Which pressure gives KNaO (half-Heusler) a minimum direct gap of 2.6 eV within 0.1 eV? Runs with PBEsol in GPAW answer this. Of all settings, only 0, 5, 10, 15 and 20 GPa can be used for runs.

Run 1 at 0 GPa: 2.1 eV. 5 GPa is tried next, as the first run, made at the outermost setting, came out too low and left settings on one side only. Result: 2.6 eV. With 2.6 eV at 5 GPa, the target of 2.6 eV is met after two runs.